Worked example: searching crystals of three elements for a given minimum direct gap

Among 14 crystals of three elements, we search for one with a minimum direct gap of 1.836 eV within 0.100 eV, calculating each candidate separately with vdW-DF3-opt2 in Quantum ESPRESSO 7.5. Earlier calculations give the following values of volume per atom for the candidates.

```
candidate	structure	volume per atom (Å³)
CaCu2O2	I4_1/amd	12.99
MgAl2Se4	R-3m	24.17
HgH6C2	P2_1/c	10.71
SrCu2O2	I4_1/amd	14.49
MgMoO4	I4_1/a	10.94
MgSc2Se4	R-3m	27.34
Zn2CdSe3	Imm2	24.70
Ga4SbP3	P-43m	22.43
CdH6C2	P2_1/c	10.32
Pb3Te2Se	P-3m1	32.58
SiPb2O4	I4/mmm	12.82
GeBi2Se4	R3m	27.80
MgZnS2	P-4m2	21.10
AlGeTe3	P-31m	29.80
```

Here we rely on earlier results for crystals of three elements, in which a larger volume per atom mostly goes together with a smaller minimum direct gap.

A first calculation on Zn2CdSe3 returns 0.717 eV.

As the value falls short of the target, the next candidate should have a smaller volume per atom. This is SrCu2O2, at 14.49 Å³, which gives 1.831 eV.

Since this crystal meets the target, the search is complete after two runs.